Here we have 8 single layers that contain iodine, and we look for one with an electron affinity of 2.381 eV, within 0.050 eV. The electron affinity is calculated for one candidate at a time with r2SCAN in GPAW 26.7.0. The crystal structures themselves come from an earlier relaxation with PBEsol, a separate method. From earlier calculations we already know the band gap of each candidate. Here they are:

```json
[
  {"candidate": "NaAlI4", "band gap (eV)": 2.2},
  {"candidate": "MgI2", "band gap (eV)": 4.3},
  {"candidate": "NaScI4", "band gap (eV)": 1.9},
  {"candidate": "MnPbI2Cl2", "band gap (eV)": 2.9},
  {"candidate": "ZrHfP2ICl", "band gap (eV)": 1.4},
  {"candidate": "NaGaI4", "band gap (eV)": 1.3},
  {"candidate": "SnI2", "band gap (eV)": 2.3},
  {"candidate": "NaInI4", "band gap (eV)": 1.8}
]
```

Earlier results tell us something useful about single layers that contain iodine: when the band gap is larger, the electron affinity is mostly smaller. This guides which candidate we pick.

Our first candidate, NaInI4, gives 4.703 eV. We are above the target, which points to a larger band gap. The next candidate is MgI2, with a band gap of 4.3 eV, and it gives 2.374 eV. This crystal matches the target of 2.381 eV, so we are done after two runs.